Biaxial strain in the (001) plane needed to reach a target band gap in AlSb (zinc blende)

Using r2SCAN in VASP 6.6.1, we determine at which biaxial strain in the (001) plane the band gap of AlSb (zinc blende) comes to 1.07 eV, within 0.02 eV. The runs were limited to 0, +1, +2 and +3 %, and any answer has to be chosen from among these settings.

The first run, at +1 %, gives 1.35 eV.

Too high so far. A second point is needed to see the direction, and the run at +2 % gives 1.21 eV.

From the last two runs, a linear estimate places the target at roughly +3.0 %. The next run is at +3 %, the closest available setting, and yields 1.07 eV.

The value is within the tolerance, which completes the search after three runs.